The task is to locate the biaxial strain in the (100) plane for which the mean nearest-neighbour distance of NbMo (Cmmm) equals 2.772 Å, with a tolerance of 0.002 Å. All runs use PET-OMat-S in UPET. Calculations are available only at -1.5, 0, +1.5 and +3 %, so the question can be answered only for these settings.

Starting at 0 %, the calculation returns 2.785 Å. Given that stretching a crystal usually moves its atoms apart, and that the present value is too high, the setting -1.5 % follows. Its result is 2.771 Å. With this value inside the tolerance, no further runs are needed.